To find the biaxial strain in the (001) plane at which AlGaB4N6 (Pm) has a mean nearest-neighbour distance of 1.5927 Å (within 0.0005 Å), I ran PBEsol calculations in VASP. Only -3, -2, -1 and 0 % are available as settings for the runs.

The first run is at -3 % and gives 1.5830 Å. So far the value is too low. The next setting follows from the fact that stretching a crystal usually moves its atoms apart, which points to -2 %. Its result is 1.5863 Å.

From the last two runs, a linear estimate lands at about -0.1 %. At 0 %, the closest setting available, the result is 1.5927 Å. The value is acceptably close to 1.5927 Å, so no further runs are needed.